One at a time, 9 bismuth-doped crystals are examined with PET-OMat-S in UPET 0.3.1 to find a crystal whose change in volume per atom comes to 0.621 %, within 0.100 %. Previous calculations have established the distance to the site's neighbours of all the candidates, which are summarised in the table below.

| candidate | crystal structure | defect | mean distance to neighbours (Å) |
|---|---|---|---|
| GeS | R3m | Bi-doped, −3% biaxial strain in the (0001) plane, cell of 32 atoms | 2.75 |
| Sn3N4 | Fd-3m | Bi-doped, cell of 28 atoms | 2.24 |
| Si | Ia-3 | Bi-doped, cell of 64 atoms | 2.71 |
| Cu2ZnSnS4 | I-4 | Bi-doped, cell of 32 atoms | 2.71 |
| Cd3Te2Se | Imm2 | Bi-doped, cell of 30 atoms | 2.85 |
| SrCaTi2O6 | I-42m | Bi-doped, cell of 40 atoms | 2.56 |
| Zn2Sn2Sb3As | C2 | Bi-doped, cell of 32 atoms | 2.86 |
| Nb2C | CdI2 type | Bi-doped, cell of 27 atoms | 2.56 |
| GeSnO4 | Cmmm | Bi-doped, cell of 24 atoms | 2.20 |

The choice of candidates is guided by a trend seen in earlier results for bismuth-doped crystals, in which a larger distance to the site's neighbours is mostly accompanied by a smaller change in volume per atom.

The first candidate is Bi-doped Si, whose change in volume per atom comes out as 1.325 %. Since the value is too high, the next candidate should have a larger distance to the site's neighbours. Bi-doped GeS, with 2.75 Å, gives 1.725 %. The result for Bi-doped GeS moved away from the target, against the rule of thumb, so the distance to the site's neighbours is evidently not all that counts. The search continues. With the value above the target, Bi-doped Zn2Sn2Sb3As is chosen for its larger distance to the site's neighbours of 2.86 Å. Its result is 0.629 %. This is the crystal the search was meant to find, and it took three runs to reach it.